We search for the biaxial strain in the (0001) plane that brings the density of Si3Sn (P3m1) to 3.55 g/cm³. The tolerance is 0.01 g/cm³. All runs use PBEsol in Quantum ESPRESSO. We can run at -2, -1, 0, +1 and +2 %. No other settings are possible.

The search begins with a run at 0 %, which gives 3.63 g/cm³. So far the result is too high. Since stretching a crystal usually lowers its density, the next run uses +2 %. The result is 3.51 g/cm³. A straight line through the last two runs reaches the target at about +1.3 %. The nearest available setting is +1 %. It gives 3.57 g/cm³. Between +1 % and +2 % the result passes the target of 3.55 g/cm³. Still, neither setting comes within the tolerance. We report +1 %, with 3.57 g/cm³, as the closest. The target would be reached at about +1.3 % on a straight line between them.